Which of 14 films with (110) faces has a surface energy of 3.49 J/m², within 0.08 J/m²? We calculate the surface energy one candidate at a time with PET-MAD-S 1.6+D3(BJ) in UPET. We start from the mean nearest-neighbour distance of the candidates, as found in earlier calculations.

| candidate | crystal structure | film | mean nearest-neighbour distance (Å) |
|---|---|---|---|
| TiO2(110) | P4_2/mnm | 9.7 Å | 1.8822 |
| Ba2S3(110) | I4_1md | 4.3 Å | 2.6188 |
| SrB6(110) | Pm-3m | 8.9 Å | 1.8529 |
| CdSnAs2(110) | I-42d | 8.7 Å | 2.5932 |
| YScInN3(110) | I4mm | 4.7 Å | 2.2235 |
| NbP(110) | I4_1md | 4.7 Å | 2.4901 |
| Sc3Al2N5(110) | I4/mmm | 4.3 Å | 2.0354 |
| BaSrSi4(110) | C222_1 | 20.0 Å | 2.6634 |
| GaAs(110) | zinc blende | 22.0 Å | 2.4349 |
| SrCa2F6(110) | Immm | 13.0 Å | 2.3624 |
| KCl(110) | rock salt | 9.0 Å | 3.0447 |
| Ga2BiSb(110) | I-42d | 8.9 Å | 2.6668 |
| NbO2(110) | I4_1/a | 10.3 Å | 1.9567 |
| LiI(110) | rock salt | 8.4 Å | 2.7729 |

Among films with (110) faces, a larger mean nearest-neighbour distance has mostly gone with a lower surface energy in earlier results. We use this to pick candidates. We start with CdSnAs2(110), which gives 0.69 J/m². The value is too low, and SrB6(110), having a smaller mean nearest-neighbour distance of 1.8529 Å, is therefore examined. It gives 3.49 J/m². This crystal is the one we were looking for, and the search ends here after two runs.